This search concerned the strain along [010] under uniaxial stress needed for Sc2InN3 (Immm) to reach a minimum direct gap of 1.46 eV, within 0.01 eV. The minimum direct gap was calculated with PBE, using GPAW 26.7.0. Runs could be performed only at -3, -2, -1 and 0 %.

A first run was made at 0 % and gave 1.66 eV. Since the first run was at the limit of the range and gave too high a value, every remaining candidate lay on one side of it. The following run used -1 % and returned 1.59 eV. A linear estimate from the last two runs put the target at about -2.9 %, so the next run was made at the nearest available setting, -3 %. It gave 1.46 eV. This was within the tolerance, and the search ended there.